**Screening crystals of space group Cm for a prescribed Debye temperature**

We search 16 crystals of space group Cm for a Debye temperature of 310 K within 20 K. The Debye temperature of each candidate is calculated separately with MACE-MPA-0 in MACE. Previous calculations give the mean nearest-neighbour distance of all candidates. They are shown in the following table.

```
candidate      mean nearest-neighbour distance (Å)
ZrTaNb2N4                                   2.2111
GaIn2AsP2                                   2.5149
Ni3Sn2Bi2                                   2.6686
Al8In2Sb4AsP5                               2.4618
AlGaIn4As6                                  2.5907
ZrSiN2O                                     1.7918
Ni3Sn2Sb2                                   2.6176
Sc2AlGa3N6                                  1.9698
FePd3B4                                     1.9662
Al3In2As4N                                  2.3081
Zr3NbWMoN6                                  2.2246
Nb3V2N5                                     2.1462
CoNi2PdSi8                                  2.3389
FeCo3B4                                     1.9758
La4S5O                                      2.6821
Ni5Pd3B4                                    2.0718
```

We rely on a trend found in earlier results for crystals of space group Cm. A larger mean nearest-neighbour distance there mostly comes with a lower Debye temperature. This trend informs which candidate to try. Candidate 1 is FeCo3B4. Its Debye temperature is 700 K. The result is above the target. A larger mean nearest-neighbour distance is chosen next: La4S5O, with 2.6821 Å, which gives 241 K. A straight line through the last two results puts the target at a mean nearest-neighbour distance of about 2.5759 Å. Of the remaining candidates, AlGaIn4As6 comes nearest, with 2.5907 Å. It gives 238 K. The result for AlGaIn4As6 moved away from the target, against the rule of thumb. The mean nearest-neighbour distance is therefore not all that counts. Since the value is too low, Al8In2Sb4AsP5 is taken next for its smaller mean nearest-neighbour distance of 2.4618 Å. The result is 316 K. The crystal therefore meets the target. No further candidates were examined.